At which biaxial strain in the (001) plane does the mean nearest-neighbour distance of Al6CoPtRu4 (P4/mmm) come to 2.570 Å, within 0.001 Å? This is determined from PET-OMat-S calculations carried out in UPET 0.3.1. The set of settings at which runs are possible is limited to -1, -0.5, 0, +0.5 and +1 %.

Starting at −0.5 %, the calculation returns 2.565 Å.

The current value is too low. It is known that stretching a crystal usually moves its atoms apart. The search therefore moves to 0 %, which yields 2.570 Å. At 0 %, the value of 2.570 Å falls within the tolerance, which concludes the search after two runs.